The question in this section is which of 14 crystals of four elements has an effective electron mass of 0.18 mₑ, to within 0.02 mₑ. The effective electron mass was calculated one candidate at a time with LDA in GPAW 26.7.0.

The table below lists the band gap of each candidate, taken from earlier calculations.

```json
[
  {"candidate": "Ba2Si2SnO8 (P4bm)", "band gap (eV)": 2.98},
  {"candidate": "Mg2SiSnAs4 (I-4)", "band gap (eV)": 1.09},
  {"candidate": "Be2Cd2SeS3 (Pmm2)", "band gap (eV)": 1.37},
  {"candidate": "Al3InSbP3 (Pmm2)", "band gap (eV)": 0.83},
  {"candidate": "Zn2GaAgS4 (I-42m)", "band gap (eV)": 1.46},
  {"candidate": "AlGa2In2As5 (Cm)", "band gap (eV)": 0.32},
  {"candidate": "Ba2ZrHfO6 (P4/mmm)", "band gap (eV)": 3.32},
  {"candidate": "GaBAsP (R3m)", "band gap (eV)": 0.50},
  {"candidate": "Sr3Ti2SnO9 (P-3m1)", "band gap (eV)": 2.64},
  {"candidate": "Mg2SiGeN4 (P2_1)", "band gap (eV)": 3.67},
  {"candidate": "AlGa2InAs4 (P-4m2)", "band gap (eV)": 0.43},
  {"candidate": "Al2In2As3P (Pm)", "band gap (eV)": 0.71},
  {"candidate": "In2Au2Se3S (C2)", "band gap (eV)": 0.68},
  {"candidate": "YInAg2Se4 (I-4)", "band gap (eV)": 0.94}
]
```

In earlier results for crystals of four elements, the band gap and the effective electron mass mostly rise together, with a larger band gap going with a larger effective electron mass, and this guided the choice.

The calculation for AlGa2In2As5, the first candidate, gives 0.03 mₑ. As this is too low, a crystal with a larger band gap was needed, and YInAg2Se4, at 0.94 eV, gives 0.18 mₑ. Since this is within the tolerance, the search ended here with the crystal that was being looked for, having needed two runs.